The aim is to find which of 12 crystals that contain aluminium has a band gap of 3.8 eV, within 0.2 eV. The band gap is calculated for one candidate at a time with r2SCAN in VASP. The following table gives the formation energy of every candidate. These values come from earlier calculations.

| candidate | formation energy (eV/atom) |
|---|---|
| YScAl4 (Pmma) | -0.56 |
| NaAlGa3 (P6/mmm) | -0.03 |
| Sc5AlN6 (P4/mmm) | -2.03 |
| ZnAl4CdO8 (F-43m) | -2.83 |
| MgAl4CdO8 (F-43m) | -3.01 |
| AlGaSbP (Cm) | -0.36 |
| Sc4Al3N7 (C2/m) | -1.81 |
| AlSiP (P3m1) | -0.44 |
| ScAlGa2O6 (Cm) | -2.77 |
| NbAlCu2 (P4/mmm) | -0.14 |
| Al6SbAs4P (Cm) | -0.57 |
| Al4SbAs3 (P-43m) | -0.51 |

The choice was guided by earlier results for crystals that contain aluminium, in which a higher formation energy mostly comes with a smaller band gap.

The search begins with Sc4Al3N7, which gives 0.8 eV.

Since the value is too low, the next candidate should have a lower formation energy. ZnAl4CdO8 (-2.83 eV/atom) is chosen and gives 3.9 eV.

Since the result agrees with 3.8 eV, this crystal is the one that was looked for.